Which of these 12 crystals of space group P3m1 that contain sulfur has a bulk modulus of 69 GPa, to within 2 GPa? We work through them one at a time with MACE-MPA-0+D3(BJ) in MACE. The table below lists the volume per atom of each candidate, taken from earlier calculations.

```
candidate,volume per atom (Å³)
SnSeS,23.993
WMo3TeS7,18.441
Zn5CdSe2S4,21.462
Al8Te3Se3S2,26.040
Sn4TeS7,23.567
MgZnCd2S4,23.068
Al2CS,15.220
Sn2Se3S,24.959
Zn5HgS6,20.446
Al2SeS,23.435
Ga2SeS,23.384
TiSn2Se3S3,22.504
```

A useful guide for crystals of space group P3m1 that contain sulfur: in earlier results, a larger volume per atom mostly came with a lower bulk modulus. We choose candidates with this in mind. We begin with Al2CS and obtain 109 GPa. Above target, so we go to Zn5HgS6, whose volume per atom is larger at 20.446 Å³. Result: 74 GPa. A linear estimate from the last two results points to a volume per atom of about 21.193 Å³. The closest remaining candidate is Zn5CdSe2S4, at 21.462 Å³. It gives 69 GPa. That is within the tolerance, so this is the crystal we were looking for.